In this exercise, the elastic constant C11 of 12 crystals of space group R3m is calculated one at a time with r2SCAN+D3(BJ) in the unnamed code until one comes within 9.00 GPa of 66.60 GPa. Before starting, look at the formation energy of the candidates, which earlier calculations provide:

```
candidate     formation energy (eV/atom)
SeCO                               -0.37
Zn2Hg2TeSe2S                       -0.44
TeCO                               -0.15
ScSbTeSe2                          -0.93
ZnGaIn3CdO8                        -1.78
Al2TeSe                            -0.59
In2AsP                             -0.36
Ga2TeSe                            -0.52
GaSe                               -0.68
Sc3ZnGaCdO8                        -2.85
Al2AsP                             -0.66
CSO                                -0.60
```

Earlier results for crystals of space group R3m show that those with a higher formation energy mostly have a lower elastic constant C11, and this guides the choice. As a first candidate, Al2AsP gives 159.35 GPa. That is too high, so the next candidate should have a higher formation energy: TeCO, with -0.15 eV/atom. It gives 9.59 GPa. The last two results, joined by a straight line, point to a formation energy of about -0.34 eV/atom. Of those left, In2AsP with -0.36 eV/atom is nearest. It yields 114.27 GPa. After three runs, the search stops without a match. The results so far and the rule behind the search say that the wanted crystal should have a formation energy between -0.36 eV/atom and -0.15 eV/atom. None of the untried candidates falls in that range. The closest result was that of In2AsP, with 114.27 GPa.